## Finding the share of Zn replaced by Cd that gives Zn2SeS (R3m) the wanted lattice parameter a

This search concerns Zn2SeS (R3m). We want the share of Zn replaced by Cd at which its lattice parameter a is 6.85 Å, within 0.03 Å. All runs use PBE in VASP. Pick the setting from this list: 0, 25, 50, 75 and 100 %. Other values cannot be run.

The search starts at 100 %, with a result of 7.43 Å. The result of the first run, at an end setting, is too high. This leaves settings on one side only. So 75 % is the next choice. It gives 7.28 Å.

We draw a straight line through the last two results. It meets the target at about 3 %. We run at 0 %, the closest setting we have, and get 6.84 Å. This lies within the tolerance. The search took three runs.